For Ta2NbVC4 (Pmm2), where does the mean nearest-neighbour distance hit 2.1602 Å, to within 0.0008 Å, as we vary the strain along [100] under uniaxial stress? We find out with PBEsol in VASP. Now, runs can be done at -2.25, -1.5, -0.75 and 0 %, but not at any other setting.

First we try 0 %. That gives 2.1658 Å. The value so far is too high, and since stretching a crystal usually moves its atoms apart, the next setting to try is −0.75 %, which gives 2.1620 Å.

Since the last step went the right way without reaching the target, −1.5 % is next, and it gives 2.1582 Å. Here the search ends without a setting that works. The target of 2.1602 Å lies between the results for −1.5 % and −0.75 %, which are neighbours among the available settings, but neither result is within the tolerance. The closer of the two is −0.75 %, with 2.1620 Å, and a straight line between the two results would reach the target at about −1.11 %.